In this part I wanted to find out at which thickness of a film with (100) faces the mean nearest-neighbour distance of TaMoSi2Ge2 (C2/m) reaches 2.61 Å, within 0.01 Å. To answer this I ran calculations with PBEsol in GPAW. I could only run the calculations at 4.1, 8.1, 12.2 and 16.3 Å.

For a starting point I chose 4.1 Å. This gave 2.54 Å. Since I had started at one end of the range and the result was too low, I could only move in one direction. I chose 12.2 Å next, and it gave 2.61 Å. Since this lies within the tolerance, I took it as the final result and stopped.